Finding a target formation energy among crystals that contain hafnium

Which of 12 crystals that contain hafnium has a formation energy of -0.9520 eV/atom, within 0.1000 eV/atom? We calculate the formation energy with PBEsol in SIESTA, one candidate at a time. The following table collects the mean nearest-neighbour distance of the candidates, as earlier calculations give it.

| candidate | mean nearest-neighbour distance (Å) |
|---|---|
| Hf5Te4 (I4/m) | 2.921 |
| ZrHf3Si4 (Pm) | 2.577 |
| HfN (rock salt) | 2.253 |
| HfTaSi (P3_212) | 2.776 |
| Hf2NiRuSi2 (R-3m) | 2.504 |
| ZrHfO4 (P2_1/c) | 2.082 |
| Hf3TaC4 (Pm-3m) | 2.280 |
| ZrHf2SnO8 (Pm) | 2.057 |
| Hf2CoPd2Si4 (Imm2) | 2.419 |
| ZrHfV2O8 (C222) | 1.948 |
| HfSi2SnO8 (P-1) | 1.828 |
| HfNb2WN4 (P-6m2) | 2.178 |

Among crystals that contain hafnium, a larger mean nearest-neighbour distance mostly goes with a higher formation energy, as earlier results show. The search uses this to choose its candidates. We begin with HfN and obtain -2.1477 eV/atom. The result lies below the target. We therefore turn to ZrHf3Si4, whose mean nearest-neighbour distance of 2.577 Å is larger, and obtain -0.9501 eV/atom. This crystal is therefore the one the search looks for.